We ask which of 8 crystals of space group P4mm has a density of states near the Fermi level of 0.715 states/eV per atom, within 0.020 states/eV per atom. The density of states near the Fermi level is calculated with PBE in SIESTA 5.4.2, one candidate at a time. All calculations start from crystal structures that were first relaxed with r2SCAN. The table below lists the mean atomic mass of each candidate, which is already known.

\begin{tabular}{lr}
\hline
candidate & mean atomic mass (u) \\
\hline
HfTaNb2N4 & 75.16 \\
TiCuRuW & 99.08 \\
TiTaNb2N4 & 58.83 \\
TiCuIrW & 121.87 \\
Hf3SiCN3 & 77.20 \\
ZrTaNb2N4 & 64.25 \\
TiCuRhW & 99.54 \\
WMoSi3Ge & 72.78 \\
\hline
\end{tabular}

Earlier results for crystals of space group P4mm show that those with a higher mean atomic mass mostly have a higher density of states near the Fermi level. This trend guides the choice among the candidates. The first candidate is ZrTaNb2N4, and its density of states near the Fermi level comes out as 0.423 states/eV per atom. This is too low, so a crystal with a higher mean atomic mass is chosen next: TiCuRuW, with a mean atomic mass of 99.08 u. It gives 0.463 states/eV per atom. As the value is too low, the next candidate should have a higher mean atomic mass. For TiCuIrW, with 121.87 u, the calculation gives 0.721 states/eV per atom. This crystal is therefore the one being looked for, and the search stops.